GaAs (zinc blende): finding the biaxial strain in the (110) plane that gives a target band gap

This study searches for the biaxial strain in the (110) plane that brings the band gap of GaAs (zinc blende) to 1.08 eV, to within 0.01 eV, using GLLB-SC calculations in GPAW. The calculations start from structures that had previously been relaxed with PBEsol. Only the settings -2, -1, 0, +1 and +2 % were available for the runs.

The search begins at 0 %, with a result of 1.01 eV. This is too low, and a single run does not show which direction to go, so a second run is made at -2 %. It gives 1.11 eV. According to a straight line through the previous two runs, the target lies at about -1.4 %. At -1 %, the setting closest to this, the calculation gives 1.08 eV. This meets the target of 1.08 eV within the tolerance, so the search stops after three runs.